Which of 13 crystals that contain antimony has a maximum zone-centre phonon frequency without LO shift of 657.2 cm⁻¹, within 20.0 cm⁻¹? I calculated the maximum zone-centre phonon frequency without LO shift with SevenNet-l3i5 in SevenNet, one candidate at a time.

The following table shows, for every candidate, the mean nearest-neighbour distance known from earlier calculations.

<table>
<tr><th>candidate</th><th>mean nearest-neighbour distance (Å)</th></tr>
<tr><td>Ga2In2SbP3 (Cm)</td><td>2.490</td></tr>
<tr><td>GaTlSb2 (P-4m2)</td><td>2.772</td></tr>
<tr><td>Ba2Sb2O5 (P2_1/c)</td><td>2.144</td></tr>
<tr><td>In2SbAs (P-4m2)</td><td>2.762</td></tr>
<tr><td>AlCo2Ag2Sb (P3m1)</td><td>2.537</td></tr>
<tr><td>Na2Pb6BiSbO12 (R-3)</td><td>2.210</td></tr>
<tr><td>Cu3SbS4 (I-42m)</td><td>2.324</td></tr>
<tr><td>Al2B2SbAs3 (Cm)</td><td>2.234</td></tr>
<tr><td>Pt4Bi7Sb (R3)</td><td>2.782</td></tr>
<tr><td>CoNiSbAs (P3m1)</td><td>2.462</td></tr>
<tr><td>K2TaSbO6 (P4/mmm)</td><td>2.174</td></tr>
<tr><td>Ba4NbSbS8 (C2/m)</td><td>2.686</td></tr>
<tr><td>Al5Sb3As2 (I-4m2)</td><td>2.596</td></tr>
</table>

For crystals that contain antimony, earlier results indicate that a larger mean nearest-neighbour distance mostly goes with a smaller value of maximum zone-centre phonon frequency without LO shift, and I chose the candidates with this in mind.

For the first candidate, Pt4Bi7Sb, the maximum zone-centre phonon frequency without LO shift is 147.6 cm⁻¹. Too low, so I looked for a smaller mean nearest-neighbour distance and took K2TaSbO6 (2.174 Å). The result is 762.1 cm⁻¹. A straight line through the last two results puts the target at a mean nearest-neighbour distance of about 2.278 Å. Of the remaining candidates, Al2B2SbAs3 comes closest (2.234 Å), and it gives 652.7 cm⁻¹. I therefore take this crystal as the answer to the search, after three runs in total.